**Searching crystals that contain hafnium for a chosen elastic constant C33**

Among 16 crystals that contain hafnium, we look for one with an elastic constant C33 of 432.4 GPa, within 20.0 GPa. We calculate candidates one by one with PET-MAD-S 1.6 in UPET 0.3.1.

The next table collects the volume per atom for each candidate, as found in earlier calculations.

```
candidate,structure,volume per atom (Å³)
HfSiSe,P4/nmm,18.45
Hf2Nb3N5,R-3m,11.20
Sc2Hf2Al3,P6/mmm,19.77
Ba2Hf2P3F3,P-6m2,23.30
ZrHfTi2N4,I-4m2,10.81
HfTa2NbC4,R3m,11.45
HfTi2CN2,P3m1,10.51
HfTiSiN,R3m,13.79
HfTiC,R3m,14.70
Hf3TiC4,P4/mmm,11.99
HfSiGe2,R3m,24.76
Hf2TiC3,P-3m1,11.75
Hf2WMoN4,P-6m2,10.61
SrHfBiSb,R3m,31.01
HfNb3N4,P-6m2,10.88
Hf5C2N3,R-3m,12.01
```

For crystals that contain hafnium, earlier results link a larger volume per atom to a lower elastic constant C33 in most cases. We let this steer the search.

The first candidate is HfTiSiN. It gives 332.4 GPa. The result falls short, so we pick HfTi2CN2, whose volume per atom is smaller at 10.51 Å³. We obtain 423.1 GPa. This is the crystal we are looking for, so the search stops here.